Which of 8 crystals that contain carbon has a minimum direct gap of 1.336 eV, within 0.100 eV? The minimum direct gap is calculated for one candidate at a time with PBEsol+D3 in SIESTA 5.4.2. All structures had first been relaxed with PBEsol. The properties were then calculated with another method.

Below, the candidates are listed together with their mean atomic mass, which is known beforehand.

\begin{tabular}{lrr}
\hline
candidate & structure & mean atomic mass (u) \\
\hline
Ge2CO6 & C222 & 28.1 \\
Si6SnC7 & R3m & 26.5 \\
Ge5PbC6 & P3m1 & 53.5 \\
Sn2CO6 & C222 & 38.4 \\
Sn5PbC6 & P3m1 & 72.7 \\
SiC & zinc blende & 20.0 \\
Si2CO6 & C222 & 18.2 \\
LiC & Immm & 9.5 \\
\hline
\end{tabular}

The choice is guided by earlier results for crystals that contain carbon. In these, the crystals with a higher mean atomic mass mostly have a smaller minimum direct gap.

Candidate 1 is Sn5PbC6, with a calculated minimum direct gap of 0.579 eV.

Too low. Following the rule of thumb, we pick Ge5PbC6, with a lower mean atomic mass of 53.5 u. The result is 1.297 eV.

This matches the target of 1.336 eV within the tolerance, so this crystal is the one we are looking for.